BaGe2 (I4_1/amd): reaching a target density of states near the Fermi level by varying the thickness of a film with (110) faces

For BaGe2 (I4_1/amd), the task is to find the thickness of a film with (110) faces at which the density of states near the Fermi level comes to 0.256 states/eV per atom, give or take 0.007 states/eV per atom. The runs were done with BLYP in SIESTA 5.4.2. The crystal structures themselves had been relaxed beforehand with a different method, PBEsol. Since the calculations can only be done at 5, 6.7, 8.3 and 10 Å, the question really comes down to which of these settings gets closest.

At 8.3 Å, the starting point, the result is 0.396 states/eV per atom. That lies above the target, and from one run there is no way to know the right direction. So I checked 10 Å, and it gives 0.402 states/eV per atom. That was the wrong direction. On the other side, at 6.7 Å, the value is 0.289 states/eV per atom. Still not there, although the change went the right way. The next setting is 5 Å, further on, and it gives 0.256 states/eV per atom. This result is within the tolerance, which ends the search.